## The maximum zone-centre phonon frequency without LO shift we want: a search through crystals of space group P4/mmm

Among 8 crystals of space group P4/mmm, I look for one with a maximum zone-centre phonon frequency without LO shift of 315.64 cm⁻¹, within 5.00 cm⁻¹, calculating one candidate at a time with PET-OMat-S in UPET. From earlier calculations, the candidates have the following values of volume per atom.

\begin{tabular}{lr}
\hline
candidate & volume per atom (Å³) \\
\hline
SrPd2As2 & 20.5 \\
In2Co & 19.8 \\
Fe2Ni5Pt & 11.7 \\
Mn2HgSi & 14.2 \\
Al4Ni2AgRh & 13.5 \\
CsHg4As3 & 29.5 \\
Sr2ScVO6 & 12.8 \\
AlCu2Mo & 13.3 \\
\hline
\end{tabular}

The choice follows a trend from earlier results for crystals of space group P4/mmm: a larger volume per atom mostly comes with a lower maximum zone-centre phonon frequency without LO shift.

1. Sr2ScVO6 goes first, at 733.37 cm⁻¹.
2. That is too high, so I take a crystal with a larger volume per atom next: CsHg4As3, whose volume per atom is 29.5 Å³. It gives 129.09 cm⁻¹.
3. That is too low, so I take a crystal with a smaller volume per atom next: SrPd2As2, whose volume per atom is 20.5 Å³. It gives 199.64 cm⁻¹.
4. Too low, so I move to a smaller volume per atom. Mn2HgSi has 14.2 Å³ and comes out at 312.60 cm⁻¹.

This meets the target 315.64 cm⁻¹ within the tolerance, and the search ends with this crystal.